At which strain along [100] under uniaxial stress does the mean nearest-neighbour distance of MnPtTe2 (Pmma) reach 2.746 Å, within 0.001 Å? I answer this question with PBEsol calculations in the unnamed code. For this question, I am limited to -1, 0, +1 and +2 %.

I start with a run at −1 % and obtain 2.723 Å. My result is too low at this point. Since stretching a crystal usually moves its atoms apart, the next setting should be 0 %. It gives 2.735 Å. If I draw a straight line through the last two results, it meets the target near +0.9 %. I run the closest available setting, +1 %, and obtain 2.746 Å. The result is close enough to the target, so I end the search after three runs.